Which of the crystals of space group P6_3/mmc has the wanted maximum zone-centre phonon frequency without LO shift

Using PBE in VASP 6.6.1, we calculate the maximum zone-centre phonon frequency without LO shift of 14 crystals of space group P6_3/mmc one by one until a value of 603.23 cm⁻¹, within 20.00 cm⁻¹, is found.

As a starting point, earlier calculations supply the mean nearest-neighbour distance of each candidate, summarised below.

```
candidate  mean nearest-neighbour distance (Å)
KHgSb                                    3.173
NiMoP2                                   2.348
Rb3As                                    3.570
WP2                                      2.260
Mg2In2O5                                 2.041
La                                       3.726
KZnP                                     2.744
TaMoN2                                   2.205
GaN                                      1.919
LiNbS2                                   2.516
NaHgSb                                   3.060
AlInS3                                   2.442
Ba3BiN                                   2.952
CuInS2                                   2.267
```

Among crystals of space group P6_3/mmc, a larger mean nearest-neighbour distance mostly goes with a lower maximum zone-centre phonon frequency without LO shift, as earlier results show. This tells us which candidates to try first.

The first candidate is Mg2In2O5. Its maximum zone-centre phonon frequency without LO shift is 648.77 cm⁻¹.

Since the value is too high, we choose WP2, which has a larger mean nearest-neighbour distance of 2.260 Å. The calculation yields 552.99 cm⁻¹.

From a straight line through the two latest results, the target should be near a mean nearest-neighbour distance of 2.145 Å. The nearest candidate left is TaMoN2, at 2.205 Å, with a result of 614.40 cm⁻¹.

This value lies within the tolerance of the target, so this crystal is the one we were looking for.